# Shear modulus screening of crystals of space group P1 that contain tellurium against a target value

Among 10 crystals of space group P1 that contain tellurium, one is sought whose shear modulus equals 19 GPa to within 1 GPa. Calculations with Stillinger-Weber in LAMMPS 22 Jul 2025 are made for a single candidate at a time. Earlier calculations give the following values of volume per atom for the candidates.

| candidate | volume per atom (Å³) |
|---|---|
| Zn4Cd6TeSe3S6 | 24.4 |
| Zn4TeSe2S | 23.6 |
| Zn2HgTe3 | 28.4 |
| Cd4TeSeS2 | 27.6 |
| Zn4TeSeS2 | 22.9 |
| Zn2Cd4Te5S | 30.3 |
| Zn2Cd3HgTe6 | 32.0 |
| Zn4Cd8Te4SeS7 | 26.1 |
| Hg4TeSeS2 | 27.8 |
| Zn4Cd8Te4Se5S3 | 27.1 |

Earlier results for crystals of space group P1 that contain tellurium show that those with a larger volume per atom mostly have a lower shear modulus, and this guides the choice of candidates.

1. A first calculation, for Zn4Cd6TeSe3S6, returns 34 GPa.
2. The result lies above the target. The next choice, Zn2HgTe3, has a larger volume per atom of 28.4 Å³ and gives 14 GPa.
3. Drawing a straight line through the two latest results gives a volume per atom of about 27.4 Å³. Cd4TeSeS2, with 27.6 Å³, is the nearest of those remaining and gives 31 GPa.
4. Linear estimate from the last two results: volume per atom about 28.2 Å³. Closest remaining candidate: Hg4TeSeS2, at 27.8 Å³. Result: 19 GPa.

That matches the target of 19 GPa to within tolerance, so this crystal is the one sought, found after four runs.